The question was at which pressure the lattice parameter a of VGaO4 (Cmmm) would be 6.1904 Å, with a tolerance of 0.0070 Å. It was answered by runs with SevenNet-l3i5 in SevenNet. At no setting other than 0, 5, 10 and 15 GPa was a run possible.

The search began at 0 GPa, where the calculation gave 6.3307 Å.

It was known that pressure usually shortens the lattice parameters. As the value was too high, 5 GPa was chosen next, and it gave 6.2772 Å.

The straight line through the two most recent results crossed the target near 13.1 GPa. At 15 GPa, the nearest available setting, the result was 6.1939 Å.

The target of 6.1904 Å was thereby met within the tolerance, and the search ended after three runs.